We searched for the pressure that brings the mean nearest-neighbour distance of ReW3Se8 (P-6m2) to 2.512 Å within 0.001 Å, calculating each setting with PBE+D3(BJ) in the unnamed plane-wave code. Calculations are available only at 0, 1.5, 3, 4.5 and 6 GPa, so the answer is limited to these settings.

A first calculation at 1.5 GPa yields 2.526 Å. So far the result is too high. Because pressure usually brings the atoms closer together, the search continued with 4.5 GPa and obtained 2.517 Å. A linear estimate from the last two runs points to about 6.2 GPa. We used 6 GPa, as near to this as possible, and found 2.512 Å. That is close enough to the target, 2.512 Å, and the search stops here after three runs.

Taken together, the runs described above are shown in the table below in the sequence in which they were done.

```
pressure (GPa)  mean nearest-neighbour distance (Å)
1.5                                           2.526
4.5                                           2.517
6                                             2.512
```